Which biaxial strain in the (0001) plane gives WMoSe4 (P-6m2) the wanted mean nearest-neighbour distance

This exercise finds the biaxial strain in the (0001) plane giving WMoSe4 (P-6m2) a mean nearest-neighbour distance of 2.531 Å, within 0.001 Å. All runs are rev-vdW-DF2 calculations in VASP. The calculations can be set up for the following settings and no others: -2, -1, 0, +1 and +2 %.

The first run, at -1 %, gives 2.537 Å. The value so far is too high. Since stretching a crystal usually moves its atoms apart, the next run uses -2 %. It gives 2.531 Å. The deviation from the target of 2.531 Å is within the tolerance, so no further runs are needed.